### Finding the strain along a shortest lattice vector under uniaxial stress that gives GeSb2Te4 (single layer) a target band gap

The question is at which strain along a shortest lattice vector under uniaxial stress the band gap of GeSb2Te4 (single layer) reaches 1.206 eV, within 0.008 eV. I answered it with GLLB-SC calculations in GPAW 26.7.0. The structures were relaxed beforehand with PBE, not with the method used for these values. For this I'm restricted to runs at -1, 0, +1 and +2 %.

At 0 % the first calculation gives 1.320 eV. The value is above the target, and with a single point I can't tell the direction, so I tried +1 % next, which gives 1.292 eV. Right direction, not far enough. Going on to +2 % gives 1.204 eV. Since this is within the tolerance, I ended the search here. I'd expect exactly 1.206 eV at around +1.98 %, interpolating between the runs.